Target: an ionisation energy of 5.15 eV, within 0.20 eV. Candidates: 11 films that contain calcium. Method: HSE06@PBE in GPAW 26.7.0, one candidate per run. Structures come from a prior relaxation with r2SCAN.

From earlier calculations, the candidates have the following band gaps:

| candidate | crystal structure | film | band gap (eV) |
|---|---|---|---|
| CaBe2As2(11-20) | P-3m1 | 3.9 Å | 2.8 |
| CaZnBiF(100) | P4/nmm | 8.4 Å | 0.6 |
| CaH2(010) | Pnma | 8.8 Å | 4.2 |
| Ca3SeS2(11-20) | P-6m2 | 8.0 Å | 3.2 |
| SrCaOsH6(110) | F-43m | 7.8 Å | 2.9 |
| Ca2TeSe(11-20) | R3m | 7.1 Å | 3.0 |
| Ca2ZnN2(100) | I4/mmm | 3.6 Å | 1.3 |
| CaCl2(010) | Pnnm | 12.8 Å | 6.7 |
| CaMoO4(001) | I4_1/a | 5.7 Å | 5.5 |
| CaBrCl(110) | P2/m | 14.2 Å | 5.9 |
| Ca2BrN(11-20) | R-3m | 7.3 Å | 2.1 |

Within films that contain calcium, earlier results indicate that the ionisation energy is mostly higher where the band gap is larger. This guides which candidate comes next.

For CaZnBiF(100), the first candidate, the ionisation energy comes out as 2.92 eV. The value falls short of the target, which points to a larger band gap. CaBe2As2(11-20), with 2.8 eV, gives 4.84 eV. The last two results, joined by a straight line, place the target at a band gap of about 3.2 eV. Ca3SeS2(11-20), at 3.2 eV, is nearest and gives 5.24 eV. This crystal fits the target, and no further candidates are needed.